A crystal with a formation energy of −0.68 eV/atom within 0.07 eV/atom is sought among 14 crystals of four elements. The calculations, performed one candidate at a time, employ PBEsol in SIESTA 5.4.2.

Known values of mean atomic mass for the candidates are given below.

| candidate | structure | mean atomic mass (u) |
|---|---|---|
| Zn2GaIn3O8 | R-3m | 48.1 |
| SrCuAuGe2 | I-4m2 | 98.7 |
| TaCrCN | P3m1 | 64.7 |
| Al3Ga2Sb4As | Imm2 | 78.2 |
| ZrPdSiGe | Pm | 74.6 |
| ZrNi3Si3Ge | Pm | 53.0 |
| TaNbSiC | R3m | 78.5 |
| LaNb2CuO7 | I-4m2 | 45.5 |
| GePb4Te4Se | R3m | 149.1 |
| Al2InP2N | Pm | 40.8 |
| Y2Mn2S3O3 | P-4m2 | 43.2 |
| NaGa2CdPd | P4/nmm | 76.3 |
| Li2La2Si2Ge | Cmc2_1 | 60.1 |
| Zn2CdHgS4 | P-42m | 71.5 |

As earlier results for crystals of four elements show, candidates whose mean atomic mass is higher usually have a formation energy that is higher as well. The search is steered by this trend.

The first candidate is ZrPdSiGe, with a calculated formation energy of −0.53 eV/atom. The result being too high, the search proceeds to Zn2CdHgS4, whose mean atomic mass of 71.5 u is lower. It returns −0.64 eV/atom. This crystal is therefore the one sought, and the search ends after two runs.